This search looks for a crystal with an effective electron mass of 0.532 mₑ, within 0.060 mₑ, among 11 crystals of space group P-42m. The effective electron mass is calculated with r2SCAN in VASP 6.6.1, one candidate at a time. For each candidate, the minimum direct gap is already known from earlier calculations. The table shows these values.

| candidate | minimum direct gap (eV) |
|---|---|
| ZrHf3Se8 | 0.74 |
| Na2HgI4 | 2.31 |
| HfTi3O8 | 2.96 |
| CaZn6CdS8 | 2.46 |
| Si5GeSn2 | 0.54 |
| Zn4Te2SeS | 1.45 |
| ZrHf2GeO8 | 4.50 |
| Si14GeSn | 0.50 |
| Al4SbAsP2 | 0.89 |
| Zr3HfO8 | 4.78 |
| Ga4SbAsP2 | 0.62 |

The choice of candidates is guided by earlier results for crystals of space group P-42m. In these, the effective electron mass is mostly larger when the minimum direct gap is larger.

The first candidate is Al4SbAsP2. Its effective electron mass comes out as 0.240 mₑ.

The value falls short of the target. A crystal with a larger minimum direct gap is chosen next: Zn4Te2SeS, at 1.45 eV. It gives 0.143 mₑ.

The rule of thumb fails for Zn4Te2SeS, whose result moved away from the target. This shows that the minimum direct gap does not explain everything. The search proceeds. Since the value is too low, the next crystal needs a larger minimum direct gap. Na2HgI4 has a minimum direct gap of 2.31 eV. Its calculated value is 0.479 mₑ.

This crystal is the one that was looked for. The search ends here.